# A target electron affinity among films with (11-20) faces that contain antimony

The goal is to find, among 12 films with (11-20) faces that contain antimony, a crystal with an electron affinity of 3.97 eV. A deviation of 0.05 eV is accepted. The electron affinity of each candidate is computed separately with PBEsol in GPAW 26.7.0. Structural relaxation was done separately, using PBE.

The band gap of each candidate is known from earlier calculations. The values are listed below.

\begin{tabular}{lrrr}
\hline
candidate & crystal structure & film & band gap (eV) \\
\hline
In2SbP(11-20) & R3m & 8.9 Å & 0.83 \\
Bi2SbAs(11-20) & – & 9 Å, As at the surface & 0.23 \\
GaInSbP(11-20) & R3m & 4.3 Å & 1.58 \\
Ga3Sb2As(11-20) & P3m1 & 6.4 Å & 0.22 \\
SrCaCu2Sb2(11-20) & P-3m1 & 4.5 Å & 1.08 \\
AlGa2SbP2(11-20) & P3m1 & 6.1 Å & 0.28 \\
Al2SbAs(11-20) & R3m & 10.6 Å & 0.53 \\
AlInSbAs(11-20) & R3m & 6.6 Å & 0.35 \\
Ga2SbP(11-20) & P3m1 & 8.3 Å & 1.10 \\
Al3SbAs2(11-20) & P3m1 & 8.3 Å & 0.89 \\
GaBSb2(11-20) & R3m & 4.0 Å & 0.97 \\
AlGaSbP(11-20) & R3m & 6.2 Å & 0.15 \\
\hline
\end{tabular}

The choice of candidates follows a trend seen in earlier results for films with (11-20) faces that contain antimony. In these, a larger band gap usually comes with a smaller electron affinity. We start with GaInSbP(11-20). The calculation gives 3.57 eV. This is too low. A crystal with a smaller band gap is next: Ga2SbP(11-20), with 1.10 eV. It gives 3.80 eV. The target is estimated at a band gap of about 0.75 eV by a straight line through the last two points, and In2SbP(11-20), with 0.83 eV, is the closest remaining choice. It gives 4.06 eV. A straight line through the last two results puts the target at a band gap of about 0.92 eV. Of the crystals left, Al3SbAs2(11-20) comes nearest with 0.89 eV, and it gives 4.25 eV. Contrary to expectation, Al3SbAs2(11-20) moved the result away from the target. The band gap is only a rough guide. To bring the value down, SrCaCu2Sb2(11-20) with a larger band gap (1.08 eV) is calculated next: 2.93 eV. From a linear estimate through the last two points, the target lies at a band gap of about 0.93 eV. GaBSb2(11-20), at 0.97 eV, comes closest and returns 3.94 eV. This matches the target of 3.97 eV within the tolerance. It is the crystal that was sought.